In this section, the volume per atom was sought at which the pressure of Cr (Pm-3m) reached -5 GPa to within 2 GPa. The runs were made with BLYP in VASP. No settings other than 12.21, 12.741, 13.272, 14.333 and 14.864 Å³ could be used for the runs.

The value obtained in the first run, at 13.272 Å³, was 0 GPa. The value obtained so far was too high. Since a smaller volume means a higher pressure, the next run used 14.864 Å³, which gave -15 GPa.

Because the target fell between the results obtained at 13.272 Å³ and 14.864 Å³, the following run was made at 14.333 Å³. It gave -11 GPa. The results for 13.272 Å³ and 14.333 Å³, two neighbouring settings, bracketed the target of -5 GPa without either lying within the tolerance, so no setting was found. The closest result, 0 GPa, came from 13.272 Å³. A linear estimate put the crossing at about 13.75 Å³.